For Hf2Au (I4/mmm), I searched for the biaxial strain in the (001) plane that sets its minimum optical phonon frequency to 79.6 cm⁻¹, within 0.6 cm⁻¹, using PBEsol in VASP. The settings available to me were limited to -1.5, -0.75, 0, +0.75 and +1.5 %.

At 0 %, the result is 83.9 cm⁻¹. Too high, but a single run does not show which way the value moves. A second run at −0.75 % gives 87.3 cm⁻¹. A straight line through the last two runs reaches the target at about +0.95 %. The nearest setting available is +0.75 %, and it gives 80.8 cm⁻¹. Still not there, although the trend is right. A step further, to +1.5 %, gives 78.0 cm⁻¹. So the target of 79.6 cm⁻¹ cannot be hit with the settings on offer. It lies between the results for the neighbours +0.75 % and +1.5 %, neither within the tolerance. The best of the two is +0.75 %, with 80.8 cm⁻¹. If the value changed in a straight line between them, it would reach the target at about +1.07 %.